### Finding the pressure that gives CuScO2 (P-6m2) a chosen volume per atom

For CuScO2 (P-6m2), we want the pressure that gives a volume per atom of 11.55 Å³ within 0.03 Å³. Calculations with PBEsol in Quantum ESPRESSO settle this. Keep in mind that runs can be done only at 0, 2.5, 5 and 7.5 GPa.

At 0 GPa, the first result is 11.98 Å³.
Our value is too high. It is known that pressure lowers the volume per atom. Following that, we try 5 GPa and obtain 11.62 Å³.
That moved toward the target but not far enough. The next run, at 7.5 GPa, gives 11.45 Å³.
The search stops without a setting that hits 11.55 Å³ within the tolerance. The results for the neighbouring settings 5 GPa and 7.5 GPa bracket the target, and 5 GPa is the closer of the two, at 11.62 Å³. A linear estimate places the target at roughly 6.0 GPa.